**Picking a crystal by its band gap from among crystals that contain indium**

Among 13 crystals that contain indium, I looked for a band gap of 2.5 eV to within 0.1 eV, calculating one candidate at a time with HSE06 in VASP. Before these calculations, I had relaxed the crystal structures with r2SCAN. For every candidate, the mean atomic mass is already known:

\begin{tabular}{lrr}
\hline
candidate & structure & mean atomic mass (u) \\
\hline
GaInBiAs & P-4m2 & 117 \\
Sc2GaInO6 & R3 & 37 \\
ZnGa2In2CdO8 & Pm & 48 \\
Ga2InSbP2 & Imm2 & 73 \\
Ga3In2As5 & R3m & 81 \\
AlIn7As8 & P-42m & 89 \\
Ta6InSn & Pm-3 & 165 \\
GaInAsN & Pmc2\_1 & 68 \\
Al2InAsP2 & I-4m2 & 51 \\
Ga2In5As7 & R3m & 88 \\
AlGaIn2Sb2As2 & P-4m2 & 90 \\
InTlS2 & I4/mcm & 96 \\
GaIn3P4 & Pmm2 & 67 \\
\hline
\end{tabular}

Earlier results offer a useful hint for crystals that contain indium. Those with a higher mean atomic mass mostly have a smaller band gap, so I chose with that in mind.

The search opens with Ga3In2As5, whose band gap turns out to be 0.6 eV. The value is too low, so the next candidate has a lower mean atomic mass: Sc2GaInO6, at 37 u, giving 4.9 eV. By a straight line through the last two points, the target should lie at a mean atomic mass near 62 u. I chose GaIn3P4 (67 u) and got 1.6 eV. A straight line through the last two results puts the target at a mean atomic mass of about 59 u. Of the remaining candidates, Al2InAsP2 comes nearest (51 u), and it gives 2.2 eV. Fitting a straight line to the last two results suggests a mean atomic mass of about 43 u. The nearest remaining candidate, ZnGa2In2CdO8 with 48 u, gives 2.5 eV. This is the crystal I was looking for, and the search ends after five runs.